We searched 12 crystals of space group Cm for a transverse speed of sound of 2.86 km/s within 0.07 km/s, calculating one candidate at a time with PET-OMat-S in UPET.

Candidates and their mean atomic mass, known beforehand:

```
candidate,mean atomic mass (u)
NbVW2Si5,72.4
Al4As3P,45.5
Al2Ga3InN6,38.5
Si3GeSn4,79.0
Nb3Co6NiW3,95.6
ScAl2In3N6,44.0
Al3Cu3Ru4,67.6
Ta2MnFeO8,50.1
LuScC3N6,30.9
Ga2In2Te5S,103.9
ZnCd3Te2Se2,102.0
FeCo3Si2,48.1
```

Earlier results for crystals of space group Cm show that those with a higher mean atomic mass mostly have a lower transverse speed of sound, which guides the choice.

Starting with ScAl2In3N6, the transverse speed of sound comes out as 3.52 km/s. Since the value is too high, we pick Al3Cu3Ru4 with its higher mean atomic mass (67.6 u) and obtain 2.64 km/s. Too low. Next is FeCo3Si2, with the lower mean atomic mass of 48.1 u, giving 2.81 km/s. This lies close enough to the target of 2.86 km/s, which makes this crystal the answer.